Among 13 crystals that contain gallium, which one reaches a maximum zone-centre phonon frequency without LO shift of 800.40 cm⁻¹ within 20.00 cm⁻¹? The maximum zone-centre phonon frequency without LO shift is calculated for a single candidate at a time, using PBE in the unnamed code. The table below lists the known mean atomic mass of each candidate.

```
candidate   structure  mean atomic mass (u)
Ga4SbAs2P        Pmm2                  72.7
BaCaGa4          Pmmm                  76.0
GaInBAs3         P3m1                  70.0
GaInCu2O4       P-6m2                  47.0
Al3GaIn2N6       P3m1                  38.7
GaIn3Sb4           Cm                 112.7
GaInO3            R-3                  46.5
GaSn            I-4m2                  94.2
AlGaAg2Se4        I-4                  78.5
YGaIn2O6           R3                  48.4
Ga6As            R-3m                  70.5
K2NaGaAs2        Ibam                  53.5
Ba6GaN5      P6_3/mcm                  80.3
```

Earlier results for crystals that contain gallium show that those with a higher mean atomic mass mostly have a lower maximum zone-centre phonon frequency without LO shift, and we use this to guide the choice. For the first candidate, Ga4SbAs2P, the calculation gives 333.84 cm⁻¹. Since this falls short, the next candidate should have a lower mean atomic mass. We take Al3GaIn2N6, with 38.7 u, and get 787.77 cm⁻¹. This crystal meets the target of 800.40 cm⁻¹ within the tolerance, which ends the search after two runs.